Which of the crystals of space group P-3m1 has the wanted minimum direct gap

This exercise looks for a minimum direct gap of 1.6 eV, within 0.1 eV, among 8 crystals of space group P-3m1. Candidates are run one after the other with rSCAN in GPAW 26.7.0.

Known values of the mean nearest-neighbour distance from earlier calculations are given for all candidates in the table below.

| candidate | mean nearest-neighbour distance (Å) |
|---|---|
| K2PdC2 | 2.095 |
| SrAg2Te2 | 2.968 |
| Si2Ge | 2.366 |
| SrAg2S2 | 2.728 |
| ScGaCu2O4 | 1.896 |
| ScAlCu2O4 | 1.890 |
| SrAg2Se2 | 2.816 |
| Lu2SeO2 | 2.366 |

For crystals of space group P-3m1, earlier results link a larger mean nearest-neighbour distance to a smaller minimum direct gap in most cases. The choice of candidates follows this rule.

For ScAlCu2O4, the first candidate, the calculation gives 2.5 eV.

The result exceeds the target. We pick a crystal with a larger mean nearest-neighbour distance, Si2Ge at 2.366 Å, and obtain 1.5 eV.

This crystal meets the target of 1.6 eV, and the search stops here.